Finding a target surface energy among films with (111) faces

Out of 9 films with (111) faces, we want one whose surface energy comes to 1.981 J/m², with a tolerance of 0.050 J/m². The surface energy is computed with PET-OMat-S in UPET, one candidate after another.

Here are the mean nearest-neighbour distances of the candidates, all from earlier calculations.

<table>
<tr><th>candidate</th><th>crystal structure</th><th>film</th><th>mean nearest-neighbour distance (Å)</th></tr>
<tr><td>La3Sn(111)</td><td>Cu3Au type</td><td>11.7 Å</td><td>3.44</td></tr>
<tr><td>CoSi2(111)</td><td>fluorite</td><td>15.4 Å</td><td>2.31</td></tr>
<tr><td>LiAl3(111)</td><td>Cu3Au type</td><td>14.0 Å</td><td>2.81</td></tr>
<tr><td>Cs2SnI6(111)</td><td>Fm-3m</td><td>13.9 Å</td><td>3.18</td></tr>
<tr><td>Cu3Pd(111)</td><td>Cu3Au type</td><td>4.3 Å</td><td>2.57</td></tr>
<tr><td>Ni(111)</td><td>fcc</td><td>4.1 Å</td><td>2.42</td></tr>
<tr><td>Nb3Sn(111)</td><td>Cu3Au type</td><td>4.8 Å</td><td>2.79</td></tr>
<tr><td>Fe3Pt(111)</td><td>Cu3Au type</td><td>8.6 Å</td><td>2.60</td></tr>
<tr><td>GaFe3(111)</td><td>Cu3Au type</td><td>6.2 Å</td><td>2.53</td></tr>
</table>

The choice is guided by what earlier results show for films with (111) faces: where the mean nearest-neighbour distance is larger, the surface energy is mostly lower. Our first candidate, La3Sn(111), gives a surface energy of 0.655 J/m². Too low. We pick Nb3Sn(111), whose mean nearest-neighbour distance is smaller at 2.79 Å, and obtain 1.509 J/m². From a straight line through the last two results, the target should sit at a mean nearest-neighbour distance of about 2.43 Å. Ni(111), with 2.42 Å, is the nearest remaining candidate and gives 2.018 J/m². Its value is close enough to 1.981 J/m², which makes it the crystal we wanted. The search took three runs.